### Crystals of two elements selected by their effective electron mass

The aim is to find, among 11 crystals of two elements, a crystal with an effective electron mass of 0.54 mₑ, allowing 0.02 mₑ. Calculations with LDA in Quantum ESPRESSO 7.5 are done for one candidate after another. The structures used here had previously been relaxed with PBEsol. For each candidate, the table below lists the minimum direct gap obtained in earlier calculations.

| candidate | structure | minimum direct gap (eV) |
|---|---|---|
| TiO2 | P4_12_12 | 3.3 |
| MgTe | wurtzite | 2.3 |
| SiO2 | I-42d | 5.6 |
| GaP | zinc blende | 1.7 |
| AlP | Pa-3 | 1.0 |
| ZnS | wurtzite | 2.0 |
| AlN | Pa-3 | 2.2 |
| GaN | wurtzite | 2.0 |
| SiC | zinc blende | 4.5 |
| BeS | zinc blende | 5.5 |
| CdS | zinc blende | 0.8 |

Earlier results for crystals of two elements show that those with a larger minimum direct gap mostly have a larger effective electron mass. This trend guides the choice among the candidates. The search starts with MgTe, whose effective electron mass is found to be 0.16 mₑ. That falls short of the target, which points to a larger minimum direct gap. The next candidate is BeS (5.5 eV), and it yields 0.36 mₑ. As the value is too low, the next candidate should have a larger minimum direct gap. For SiO2, with 5.6 eV, the calculation gives 0.55 mₑ. This crystal is therefore the one being looked for, and the search stops.